**Data for crystals that contain indium: locating a given effective hole mass**

The aim is to find which of 13 crystals that contain indium has an effective hole mass of 2.159 mₑ, to within 0.080 mₑ. The effective hole mass is calculated with PBEsol in VASP, one candidate at a time. Values of the band gap for all candidates, obtained in earlier calculations, are collected in the table below.

```
candidate,band gap (eV)
ScIn3N4 (Pm),0.710
YAl2InO6 (R3),3.369
ScAl4InN6 (P3m1),1.612
In4Se3S (P2_1),0.408
In4SiSnO10 (Amm2),1.246
Al3GaInP5 (Imm2),1.282
AlGaInP3 (C222),1.422
Al3Ga2InSb6 (Pm),0.561
AlIn5P6 (Cm),0.896
Al4Ga3InO12 (R3),3.415
MgAlInO4 (Imma),2.633
CsRbLiInCl6 (R3m),3.338
Cs2LiInBr6 (P4/mmm),0.314
```

For crystals that contain indium, previous results indicate that the band gap and the effective hole mass tend to rise together, a larger band gap mostly accompanying a larger effective hole mass. The next candidate is chosen with this in mind.

First, CsRbLiInCl6 is calculated, giving an effective hole mass of 1.529 mₑ. Too low, so the search moves to a larger band gap. Al4Ga3InO12, at 3.415 eV, yields 2.212 mₑ. This crystal matches the target within the tolerance and is the one sought.